A crystal with a chosen volume per atom among crystals of space group R-3c

The task is to find which of 13 crystals of space group R-3c has a volume per atom of 15.6 Å³, to within 0.2 Å³. We work through the candidates one by one. The calculations use PBE+U in VASP.

We already know the mean atomic mass for all candidates. The table shows these values.

| candidate | mean atomic mass (u) |
|---|---|
| Ba3LaCrO6 | 63.5 |
| Ba3ScNiO6 | 55.6 |
| SrHfNi2O6 | 47.9 |
| Sr3Mn2O6 | 42.6 |
| Ca3VRhO6 | 33.6 |
| ScMnCd3O6 | 48.5 |
| Ca3Co2O6 | 30.4 |
| Ba3YNiO6 | 59.6 |
| Ba3MgMnO6 | 53.4 |
| Ca3CrInO6 | 34.8 |
| Sr3FeSbO6 | 48.8 |
| Ba3MnGaO6 | 57.5 |
| Ba3LaNiO6 | 64.1 |

For crystals of space group R-3c, earlier results show that the mean atomic mass and the volume per atom mostly rise together. So a higher mean atomic mass points to a larger volume per atom. I chose candidates with this in mind. For Ba3MgMnO6, the first candidate, we get 15.3 Å³. This is too low. So we pick a crystal with a higher mean atomic mass: Ba3ScNiO6, with 55.6 u. It gives 15.5 Å³. It meets the target within the tolerance. The search needed two runs to find this crystal.